Finding the biaxial strain in its plane that brings In2TeSe (single layer) to a chosen minimum direct gap

This search asks which biaxial strain in its plane gives In2TeSe (single layer) a minimum direct gap of 1.67 eV, to within 0.01 eV. Each step is an r2SCAN calculation in VASP. Each candidate setting must come from this list: -1, 0, +1 and +2 %.

A first calculation at 0 % yields 1.71 eV. This exceeds the target. A second setting, +2 %, tells us more: it gives 1.62 eV. A linear estimate places the target around +0.9 %. We take the nearest setting, +1 %, and obtain 1.66 eV. This result lies close enough to the target of 1.67 eV, and the search ends after three runs.